A target mean nearest-neighbour distance of 2.3361 Å for FeAs (Pnma), within 0.0020 Å, is approached by varying the biaxial strain in the (001) plane, with each run computed using PET-OMat-S in UPET. Runs could be performed at -3, -1.5, 0, +1.5 and +3 % only.

A value of 2.3135 Å results from the initial calculation at 0 %.

+3 % was tried next, because the value so far was too low and stretching a crystal usually moves its atoms apart. It gave 2.3362 Å.

The tolerance is therefore satisfied, and the search was completed after two runs.